The question is at which biaxial strain in the (001) plane the density of Li5GaTeN2 (P4/mmm) reaches 3.091 g/cm³, within 0.005 g/cm³. I answered it with r2SCAN calculations in VASP. Only -1, -0.5, 0, +0.5 and +1 % are available as settings for the runs.

Starting at -0.5 %, the result is 3.061 g/cm³.
So far the value is too low. The next setting follows from the fact that stretching a crystal usually lowers its density, which points to -1 %. Its result is 3.090 g/cm³.
That meets the target within the tolerance, and the search ends there.